This entry finds the pressure at which the volume per atom of Mn3AlC (Pm-3m) reaches 10.88 Å³, within 0.02 Å³. Calculations with PBE in Quantum ESPRESSO supply each value. Only the settings 0, 2.5, 5 and 10 GPa are available for this search.

Starting at 0 GPa, the calculation gives 11.00 Å³.

The value so far is too high. Since pressure lowers the volume per atom, the search moves to 2.5 GPa, which gives 10.87 Å³.

This meets the target of 10.88 Å³ within the tolerance, so no further run follows.

Exactly 10.88 Å³ would follow at about 2.31 GPa, by interpolation between the runs.